Searching crystals of space group Fm-3m for a wanted volume per atom

Which of these 11 crystals of space group Fm-3m has a volume per atom of 54.62 Å³, within 2.00 Å³? I calculated the volume per atom one candidate at a time with PBEsol in VASP 6.6.1.

The candidates, with their mean atomic mass, which is known already:

```json
[
  {"candidate": "CaPtCl6", "mean atomic mass (u)": 56.0},
  {"candidate": "CaSiH6", "mean atomic mass (u)": 9.3},
  {"candidate": "Ca3Mg", "mean atomic mass (u)": 36.1},
  {"candidate": "VW3", "mean atomic mass (u)": 150.6},
  {"candidate": "AlCu3", "mean atomic mass (u)": 54.4},
  {"candidate": "Sn3Se", "mean atomic mass (u)": 108.8},
  {"candidate": "MnAl3", "mean atomic mass (u)": 34.0},
  {"candidate": "Cs2SnBr6", "mean atomic mass (u)": 96.0},
  {"candidate": "CsBa3", "mean atomic mass (u)": 136.2},
  {"candidate": "Rb3Tl", "mean atomic mass (u)": 115.2},
  {"candidate": "ZrF6", "mean atomic mass (u)": 29.3}
]
```

Past results on crystals of space group Fm-3m point one way. A higher mean atomic mass usually comes with a larger volume per atom, and that helps decide what to try.

I started with CsBa3, which gives a volume per atom of 65.55 Å³. Too high. Going to a lower mean atomic mass, I picked Sn3Se (108.8 u), which gives 24.44 Å³. A straight line through the last two results puts the target at a mean atomic mass of about 128.9 u. Among the remaining candidates, Rb3Tl comes nearest, at 115.2 u. It gives 53.24 Å³. So this crystal is the one, and no further candidates need checking.